We are looking for a crystal among 14 crystals of three elements whose volume per atom is 15.990 Å³, to within 0.800 Å³. Each candidate is calculated with vdW-DF-C09 in SIESTA, one after the other. The mean atomic mass is already known for each candidate and is listed in the table below.

| candidate | structure | mean atomic mass (u) |
|---|---|---|
| Pb5Te4S | I4/mmm | 158 |
| CdCuO2 | P4/mmm | 52 |
| CaIr2O6 | P-31m | 58 |
| MgSnO2 | Imma | 44 |
| TiGaNi2 | Heusler | 59 |
| SiSn4Pb3 | Cm | 141 |
| SiSn2Pb | Cm | 118 |
| Sc3ZnO | Pm-3m | 43 |
| Ga5As2P3 | R3m | 59 |
| Cu5SeS4 | R3m | 52 |
| Na2CuF4 | P2_1/c | 27 |
| GaIn4As5 | I-4 | 90 |
| In2Ni3Bi2 | C2/m | 118 |
| NbWS4 | P-6m2 | 67 |

Among crystals of three elements, a higher mean atomic mass has mostly gone together with a larger volume per atom in earlier results. That trend helps decide which candidate to try next.

A first run for GaIn4As5 yields 27.672 Å³. Too high. We therefore moved to a lower mean atomic mass and took Sc3ZnO, with 43 u. It yields 15.999 Å³. The result lies close enough to 15.990 Å³, which makes this crystal the one we wanted. The search ended after two runs.